The task is to find the biaxial strain in the (10-10) plane that gives Mg (hcp) a Drude plasma energy of 7.943 eV, to within 0.010 eV. The Drude plasma energy is calculated with PBE+rVV10L in VASP 6.6.1. Calculations can be run only at the settings 0, +1.5, +3 and +4.5 %.

Starting at 0 %, we obtain 7.714 eV. With the first run at the edge of the range and its value too low, one side of the range is closed. The next run is at +1.5 %. Its value is 7.803 eV. A straight line through the last two runs reaches the target at about +3.9 %. The nearest available setting is +4.5 %, and it gives 7.944 eV. This lies within the tolerance. The search ends here.